For V2CoNiSi2 (P-4m2), the goal is a density of 6.4 g/cm³ within 0.1 g/cm³, and the share of Si replaced by Ge that gives it is sought through SevenNet-l3i5 calculations in SevenNet. Only the settings 0, 25, 50, 75 and 100 % were available for the runs.

With the setting at 25 %, the first result is 6.0 g/cm³. Since the value is below the target and a single run gives no direction, a second run follows at 50 %, giving 6.4 g/cm³. Here the target of 6.4 g/cm³ is met within the tolerance, after two runs in total.